The task is to find the pressure at which Zr3Nb2C5 (I4/mmm) has a density of 7.223 g/cm³, within 0.030 g/cm³. The runs use PBE in VASP 6.6.1. The calculations can be done at 0, 5, 10 and 20 GPa and at no other setting.

A first calculation at 0 GPa yields 7.023 g/cm³. Because pressure raises the density and the current value is too low, the next setting to try is 10 GPa. This yields 7.288 g/cm³. The results at 0 GPa and 10 GPa bracket the target. So 5 GPa is next. Result: 7.159 g/cm³. Neighbouring settings 5 GPa and 10 GPa bracket the target 7.223 g/cm³. Both results miss the tolerance. So no available setting works. The nearest result belongs to 5 GPa: 7.159 g/cm³. Interpolating linearly gives about 7.5 GPa.